Target in-plane stress of Mg5ZnO6 (C2/m): determination of the biaxial strain in the (001) plane

Calculations with PBEsol in VASP 6.6.1 determine the biaxial strain in the (001) plane at which the in-plane stress of Mg5ZnO6 (C2/m) comes to 6.6 GPa, within 0.8 GPa. Runs can be performed at -2.4, -1.2, +1.2 and +2.4 % and at no other setting.

At −1.2 %, the first result is −4.2 GPa. The current value is too low. It is known that more stretching needs more tensile stress, so the search moves to +1.2 % and obtains 3.6 GPa.

A straight line through the last two runs reaches the target at about +2.1 %. The nearest available setting, +2.4 %, gives 6.7 GPa. The target 6.6 GPa is met within the tolerance, which ends the search after three runs.